### Selecting a crystal with a prescribed elastic constant C33 from crystals of three elements

The search covers 9 crystals of three elements and seeks an elastic constant C33 of 240.79 GPa, within 10.00 GPa. The elastic constant C33 of each candidate is calculated separately with PBE in the unnamed code. The following table reports the volume per atom of each candidate from earlier calculations.

| candidate | volume per atom (Å³) |
|---|---|
| ZrGeN2 (R-3m) | 13.1 |
| Zr3NbB8 (P6/mmm) | 10.0 |
| ZrNiP2 (P4/nmm) | 14.6 |
| AlGa2As3 (I-4m2) | 23.6 |
| Sc3Ga5N8 (P3m1) | 12.8 |
| MgSnN2 (R3m) | 14.5 |
| PdPtF6 (R-3) | 14.4 |
| ZnIn2Se4 (I-4) | 28.4 |
| Al4CuIr (R-3m) | 16.7 |

Within crystals of three elements, earlier results link a larger volume per atom to a smaller value of elastic constant C33 in most cases. The candidates are chosen accordingly. Starting with PdPtF6, the elastic constant C33 is found to be 67.23 GPa. Too low a value calls for a smaller volume per atom, so Sc3Ga5N8 (12.8 Å³) follows. It gives 246.59 GPa. The crystal therefore meets the requirement, and no further candidate is examined.